The target here is a volume per atom of 12.616 Å³ for BaTi2PbO6 (Imm2), accepted within 0.010 Å³. Runs at different values of the biaxial strain in the (001) plane are calculated with PET-MAD-S 1.6 in UPET until one meets it. Runs are available only at the following settings: -1.5, -1, -0.5 and 0 %.

At 0 %, the first calculation gives 12.803 Å³. So far the value is too high. It is known that stretching a crystal usually gives it more volume, and this points to −1 % as the next setting. The run there returns 12.619 Å³. The search is complete after two runs, because this value is within the tolerance.